Crystals that contain zinc: screening by band gap

The question here is which of the 11 crystals that contain zinc comes to a band gap of 0.8 eV, to within 0.1 eV. Calculations are done one candidate at a time, with HSE06@PBE in GPAW 26.7.0. Before these calculations, all geometries had been optimised using PBE. Each candidate's mean atomic mass, known in advance, is as follows.

<table>
<tr><th>candidate</th><th>structure</th><th>mean atomic mass (u)</th></tr>
<tr><td>ZnIn2GeO6</td><td>R-3</td><td>46.36</td></tr>
<tr><td>ZnGeO3</td><td>R32</td><td>37.20</td></tr>
<tr><td>ZnSnCl6</td><td>R-3</td><td>49.60</td></tr>
<tr><td>Mg3ZnO4</td><td>P4/mmm</td><td>25.29</td></tr>
<tr><td>SrMgZnN2</td><td>P2/m</td><td>41.06</td></tr>
<tr><td>Li2ZnSnS4</td><td>I-42m</td><td>40.78</td></tr>
<tr><td>Ca3ZnO4</td><td>Pm-3m</td><td>31.20</td></tr>
<tr><td>ZnBeO2</td><td>Cm</td><td>26.60</td></tr>
<tr><td>Zn2CdHgSe4</td><td>P-42m</td><td>94.96</td></tr>
<tr><td>Ba3Zn3AsPTeO14</td><td>P3</td><td>46.33</td></tr>
<tr><td>ZnSnAsP</td><td>I2_12_12_1</td><td>72.50</td></tr>
</table>

Among crystals that contain zinc, a higher mean atomic mass has mostly gone with a smaller band gap in earlier results. The search used this as a guide.

1. Starting with ZnSnCl6, the calculated band gap is 2.8 eV.
2. Too high. Moving to a higher mean atomic mass, the search takes ZnSnAsP, at 72.50 u, which returns 0.8 eV.

The search ends with this crystal, whose result is within the tolerance.